# The transverse speed of sound of crystals of space group P6_3/mmc and selection of a candidate with the target value

For a set of 15 crystals of space group P6_3/mmc, a candidate with a transverse speed of sound of 1.4 km/s, within 0.2 km/s, was sought. The calculations were performed with the unnamed plane-wave code and PBEsol, one candidate at a time.

Below, the mean nearest-neighbour distance known from earlier calculations is tabulated for each of the candidates.

```
candidate  mean nearest-neighbour distance (Å)
C                                       1.5344
YGaPt2                                  2.6868
Zr2AlC                                  2.4672
Hf2AlN                                  2.3988
BaTiO3                                  2.1267
Zn2AlInO5                               1.9473
CaCuN                                   2.2699
OsB2                                    1.9706
BaAgAs                                  2.9055
ThCd3                                   3.0788
Ti3SiC2                                 2.1904
Ta2Al3Pt                                2.6155
Ti2Al3C4                                2.0345
Al3Rh                                   2.4954
TiAg3                                   2.8402
```

The choice of the next candidate was based on earlier results for crystals of space group P6_3/mmc, according to which a larger mean nearest-neighbour distance is mostly accompanied by a lower transverse speed of sound.

For OsB2, the first candidate, the transverse speed of sound was calculated as 3.9 km/s. A crystal with a larger mean nearest-neighbour distance was required, since the result was too high. For Hf2AlN, with 2.3988 Å, the calculation yielded 3.3 km/s. As the value was too high, YGaPt2 was taken next because of its larger mean nearest-neighbour distance of 2.6868 Å. A value of 2.0 km/s was obtained. Fitting a straight line to the last two results pointed to a mean nearest-neighbour distance of about 2.8197 Å. Next was TiAg3, with 2.8402 Å, the nearest available. Result: 2.0 km/s. The result lay above the target. Accordingly, a candidate with a larger mean nearest-neighbour distance was selected, namely BaAgAs (2.9055 Å), which gave 2.2 km/s. The result for BaAgAs moved away from the target, contrary to the rule of thumb, which indicates that the mean nearest-neighbour distance is not the only factor. The search was nevertheless continued. Since the value exceeded the target, ThCd3, with a larger mean nearest-neighbour distance of 3.0788 Å, was calculated next, yielding 1.4 km/s. With this value, the crystal sought was found, and no further candidates were examined.